At what biaxial strain in its plane does the band gap of HfTiS4 (single layer) reach 1.46 eV, to within 0.01 eV? This question is addressed here by calculations with HSE06 in VASP 6.6.1. The structures used here are those obtained from a previous relaxation with PBE. The set of settings at which calculations were possible is limited to 0, +1, +2 and +3 %.

Calculated at 0 %, the value is 1.26 eV. A value that is too low at an extreme setting leaves only one direction open. Accordingly, +1 % was examined next, and it gave 1.37 eV.

A straight line through the last two results reaches the target at about +1.8 %. The nearest available setting is +2 %, which gives 1.46 eV. The search is thus complete after three runs: +2 % gives 1.46 eV, which is within the tolerance.